The band gap of MgHgTeSe (R3m) as a function of strain along [1-100] under uniaxial stress: locating a target value

Our question concerns MgHgTeSe (R3m): which strain along [1-100] under uniaxial stress yields a band gap of 0.53 eV within 0.01 eV? We proceed by running r2SCAN calculations in VASP 6.6.1. Since calculations could be done at -4.5, -3, -1.5 and 0 % only, the question must be answered among these values.

The first run, at 0 %, gives 0.66 eV. Starting from the end of the range gave a value that was too high. That leaves settings on one side only. With -1.5 % the result is 0.60 eV. From a straight line through the two latest points, the target should lie at roughly -3.2 %. A run at -3 %, the nearest setting to this, yields 0.53 eV. The result is therefore acceptable and no further runs are needed.